**Finding the share of Mg replaced by Al at which Mg (hcp) reaches a target lattice parameter c**

The question: at which share of Mg replaced by Al does the lattice parameter c of Mg (hcp) reach 4.924 Å, within 0.006 Å? We answer it with EAM calculations in LAMMPS. The setting is limited to a fixed set. It can take 0, 37.5, 87.5 and 100 %, and nothing in between.

The first run is at 0 %. It gives 5.210 Å.

The first run used the setting at one end of the range, and its value came out too high. Only settings on one side remain, so 87.5 % is next. It gives 4.904 Å.

The runs at 0 % and 87.5 % lie on opposite sides of the target. A setting between them, 37.5 %, gives 4.936 Å.

We stop here with no setting found. The results for 37.5 % and 87.5 % lie on either side of 4.924 Å, and no setting lies between them. Both miss the tolerance. The closest result is 4.936 Å, from 37.5 %. The target would be reached at about 56 % on a straight line.